Which biaxial strain in the (001) plane puts the mean nearest-neighbour distance of TiGa5Cu2 (I4/mmm) at 2.6165 Å, within 0.0010 Å? Calculations with r2SCAN in VASP settle it. Runs are only available at -1, -0.5, 0, +0.5 and +1 %.

At −0.5 % the result is 2.6136 Å.

So far the result is too low. Because stretching a crystal usually moves its atoms apart, the setting moves to +0.5 %, which gives 2.6241 Å.

A linear estimate from the last two runs points to about −0.22 %, so I ran the nearest setting, 0 %: 2.6184 Å.

There is no setting that hits 2.6165 Å. It falls between the results of the adjacent settings −0.5 % and 0 %, both outside the tolerance. Closest: 0 %, with 2.6184 Å. By linear interpolation the target corresponds to about −0.20 %.

For reference, here are all the runs in the order they were made.

| strain (%) | mean nearest-neighbour distance (Å) |
|---|---|
| −0.5 | 2.6136 |
| 0.5 | 2.6241 |
| 0 | 2.6184 |